Selection of a crystal with a specified Fermi velocity from crystals of the CsCl type that contain rhodium

It was to be determined which of 9 crystals of the CsCl type that contain rhodium has a Fermi velocity of 5.16 ×10⁵ m/s within 0.10 ×10⁵ m/s. Candidates were calculated one after the other using VASP at the r2SCAN level.

The mean atomic mass, already known for each candidate, is listed in the following table.

```
candidate  mean atomic mass (u)
CoRh                      80.92
VRh                       76.93
YRh                       95.91
TiRh                      75.39
ZrRh                      97.07
FeRh                      79.38
MnRh                      78.92
RhPb                     155.06
ZnRh                      84.14
```

Since, for crystals of the CsCl type that contain rhodium, a higher mean atomic mass has mostly been accompanied by a higher Fermi velocity in earlier results, candidates are chosen with this in view.

The first candidate was VRh, for which a Fermi velocity of 3.28 ×10⁵ m/s was obtained. Since the last result was too low, a candidate with a higher mean atomic mass was taken. For ZrRh (97.07 u), 5.79 ×10⁵ m/s was obtained. A linear estimate from the last two results indicated a mean atomic mass of about 92.01 u. The nearest remaining candidate, YRh (95.91 u), yielded 5.15 ×10⁵ m/s. This crystal is therefore the one that was sought, and the search is ended.